## Locating a given effective electron mass among crystals that contain calcium

Out of 9 crystals that contain calcium, the search looks for one with an effective electron mass of 0.502 mₑ ± 0.020 mₑ. Each candidate is calculated in turn with LDA (VWN) in FLEUR MaX-R8.1. All calculations start from structures previously relaxed with PBE. The table below lists, for each candidate, the band gap obtained in earlier calculations.

| candidate | structure | band gap (eV) |
|---|---|---|
| Ca2ZrSnO6 | P4/mmm | 2.5 |
| CaZrO3 | cubic perovskite | 3.2 |
| CaSnO3 | cubic perovskite | 1.2 |
| Ca3PbF8 | Pm-3m | 4.9 |
| CaMgTeSe | R3m | 1.7 |
| Ca3ZnF8 | Cmmm | 4.9 |
| Ca6BiSbN2 | Fm-3m | 0.4 |
| CaTiO3 | cubic perovskite | 1.8 |
| Ca4SnPbO8 | P2/m | 1.8 |

In earlier results for crystals that contain calcium, the effective electron mass was mostly larger when the band gap was larger. This tendency is used to select among the candidates.

The first calculation, for Ca4SnPbO8, yields 0.406 mₑ. Too low, so the search moves to a larger band gap. Ca2ZrSnO6, with 2.5 eV, gives 0.319 mₑ. Ca2ZrSnO6 moved the result away from the target, showing that the band gap is not all that matters. Since the result is below target, Ca3PbF8 is chosen for its larger band gap of 4.9 eV. It gives 1.065 mₑ. The straight line through the two most recent results reaches the target at a band gap of about 3.1 eV. CaZrO3, whose band gap of 3.2 eV is nearest, yields 0.509 mₑ. As the result falls within the tolerance, this crystal is the one the search was for.